We look for the share of As replaced by Bi that brings the mean nearest-neighbour distance of LiMgAs (half-Heusler) to 2.7222 Å, allowing a deviation of 0.0100 Å. The runs are PBEsol calculations carried out in SIESTA 5.4.2. Here the available settings are 0, 25, 50, 75 and 100 %, and results exist for no others.

Starting at 0 %, the result is 2.6800 Å. We started at one end of the available settings, and the value there is too low. Only the settings on the opposite side can help, so the next run uses 50 % and yields 2.7684 Å. The linear estimate from the last two runs is about 24 %, so the next run is at the nearest available setting, 25 %. It gives 2.7247 Å. This meets the target of 2.7222 Å within the tolerance, which ends the search.